At which biaxial strain in the (010) plane does the minimum direct gap of WSb2O6 (Aea2) reach 2.092 eV, within 0.040 eV? Calculations with HSE06 in VASP answer this. All structures used here had first been relaxed with PBEsol. Only the settings -2, -1, 0, +1 and +2 % are available for runs.

The first run, at 0 %, gives 1.924 eV. The value is below the target, and a single run does not show which way to go. A second run at -2 % gives 1.565 eV. Drawing a straight line through the two latest points puts the target at roughly +0.9 %. At +1 %, the nearest available setting, the result is 2.072 eV. The target, 2.092 eV, is reached within the tolerance, so the search ends.